## Tuning the volume per atom of Ba2HfTe4 (I4/mmm) by biaxial strain in the (001) plane

To determine the biaxial strain in the (001) plane that gives Ba2HfTe4 (I4/mmm) a volume per atom of 37.83 Å³ (within 0.06 Å³), I performed calculations with PBEsol in VASP. The available data are limited to the settings 0, +0.8, +1.6 and +2.4 %.

The first run, at 0 %, gives 36.95 Å³.

It is known that stretching a crystal usually gives it more volume. With the current value too low, this points me towards +1.6 %, where the result is 37.81 Å³.

This meets the target of 37.83 Å³ within the tolerance, which concludes the search.